This search addresses the strain along [001] under uniaxial stress at which SrSnO3 (cubic perovskite) attains a band gap of 0.80 eV (tolerance 0.01 eV), using Elk 10.4.9 at the PBE level. The accessible settings were limited to -2, -1, 0, +1 and +2 %, and no intermediate values were considered.

An initial run at -1 % yields 1.02 eV.

Being too high, this value is followed by a second run at +1 %, which is needed to determine the direction of change and gives 0.87 eV.

The target is estimated at roughly +1.9 % by a straight line through the last two points. The calculation is performed at the nearest available setting, +2 %, giving 0.80 eV.

This result is within the tolerance, so the search was concluded.